Aim: among 13 crystals that contain germanium, find one with an estimated Vickers hardness of 27.61 GPa, within 0.80 GPa. Candidates are calculated one by one with PET-MAD-S 1.6+D3(BJ) in UPET. The bulk modulus of every candidate is known from earlier calculations and listed below.

| candidate | structure | bulk modulus (GPa) |
|---|---|---|
| Ge3N4 | Fd-3m | 241.2 |
| Si3Ge3N8 | R3 | 247.1 |
| Si4GeSnN8 | Pm | 185.6 |
| GeC | wurtzite | 182.4 |
| GeC | P6_3mc | 184.3 |
| GeC | zinc blende | 184.1 |
| GeC | P3m1 | 183.9 |
| SiGe5N8 | R-3m | 251.9 |
| GeSn2N4 | P2_1/m | 139.8 |
| SiGe5N8 | F-43m | 262.8 |
| Si3Ge3N8 | C2 | 246.0 |
| Si4GeC5 | I-4m2 | 205.6 |
| Ge2SnN4 | P2_1/m | 164.2 |

Among crystals that contain germanium, those whose bulk modulus is higher have mostly shown a higher estimated Vickers hardness in earlier results. The search uses this as a guide.

1. Si4GeC5 comes first. Its estimated Vickers hardness is 26.14 GPa.
2. The result is too low. Next comes Ge3N4, whose bulk modulus is higher (241.2 GPa). It gives 26.18 GPa.
3. To go up, the next choice is SiGe5N8 (R-3m), whose bulk modulus of 251.9 GPa is higher. It gives 27.96 GPa.

With this result the search has found its crystal, after three runs.